The aim is to find, among 15 crystals that contain ruthenium, a crystal whose density of states near the Fermi level is 0.257 states/eV per atom within 0.030 states/eV per atom. Each candidate is calculated in turn with rSCAN in VASP. Before these calculations, the structures were relaxed with PBEsol. The table gives the known mean atomic mass for every candidate.

| candidate | structure | mean atomic mass (u) |
|---|---|---|
| La2ScRuO6 | Fm-3m | 52.0 |
| RuSnPb2O6 | P4/mmm | 73.0 |
| Ga2Ru | P4/mmm | 80.2 |
| HfRuN2 | P4/mmm | 76.9 |
| Al4NiRu | R-3m | 44.6 |
| HfPdRuSi2 | I-4m2 | 88.4 |
| La2AlRuO6 | P4/mmm | 50.2 |
| BaRuO3 | cubic perovskite | 57.3 |
| CuRu3 | R-3m | 91.7 |
| PtRu3 | R-3m | 124.6 |
| Zr2VRu3Si3 | Amm2 | 69.0 |
| Ni2RuSi6 | I4/mmm | 43.0 |
| LaRuBi2O6 | R3 | 75.4 |
| LaRu2Ge2 | I4/mmm | 97.3 |
| HfNbRuN3 | P3m1 | 69.1 |

We rely on a trend found in earlier results for crystals that contain ruthenium. A higher mean atomic mass there mostly comes with a higher density of states near the Fermi level. This trend informs which candidate to try.

1. Starting with HfNbRuN3, the result is 0.327 states/eV per atom.
2. The value lies above the target. The next choice is BaRuO3, with a lower mean atomic mass of 57.3 u. It gives 0.247 states/eV per atom.

The result agrees with the target of 0.257 states/eV per atom within the tolerance. This crystal is the one looked for.